In this example we search among 10 films that contain gallium. The goal is a band gap of 0.950 eV, within 0.050 eV. We run LDA calculations in Quantum ESPRESSO, one candidate after another. Earlier calculations give the mean nearest-neighbour distance of each candidate. The table below lists these values.

\begin{tabular}{lrrr}
\hline
candidate & crystal structure & film & mean nearest-neighbour distance (Å) \\
\hline
AlGaRu2(110) & – & 8 Å, Ga at the surface & 2.540 \\
Al2Ga3As2P3(11-20) & R3m & 5.8 Å & 2.351 \\
Ga2O3(100) & C2/m & 17.7 Å & 1.851 \\
ScGaN2(11-20) & R-3m & 7.7 Å & 2.048 \\
MnGa(110) & P4/mmm & 7.5 Å & 2.526 \\
GaInN2(11-20) & P3m1 & 10.0 Å & 1.941 \\
GaIn2P3(100) & Imm2 & 8.0 Å & 2.384 \\
GaAlP2(100) & P-4m2 & 17.3 Å & 2.329 \\
GaIn2As3(100) & I-4m2 & 8.3 Å & 2.515 \\
GaInAsN(11-20) & P3m1 & 3.5 Å & 2.052 \\
\hline
\end{tabular}

We can use earlier results for films that contain gallium. In these, a larger mean nearest-neighbour distance usually comes with a smaller band gap. So the mean nearest-neighbour distance helps us choose.

Our first choice is Al2Ga3As2P3(11-20). For it we obtain 0.240 eV. This result is too low. So we pick a crystal with a smaller mean nearest-neighbour distance. We choose GaInAsN(11-20), whose mean nearest-neighbour distance is 2.052 Å. It gives 1.217 eV. This result is too high. So we pick a crystal with a larger mean nearest-neighbour distance. We choose GaAlP2(100), whose mean nearest-neighbour distance is 2.329 Å. It gives 0.931 eV. This crystal fits. The search is over.